The aim was to find the strain along [100] under uniaxial stress at which the volume per atom of ZrHfN2 (P4/mmm) reached 11.674 Å³, within 0.010 Å³. This was answered with PBEsol calculations in GPAW 26.7.0. The set of settings was fixed in advance at -2, -1, 0, +1 and +2 %, so runs could be made at these values only.

The first run, at 0 %, gave 11.582 Å³.

The result up to this point was too low, and stretching a crystal usually gives it more volume. The search therefore went on with +2 %, which gave 11.681 Å³.

This was close enough to 11.674 Å³, and the search was closed after two runs.

Interpolating between the runs gave about +1.86 % for exactly 11.674 Å³.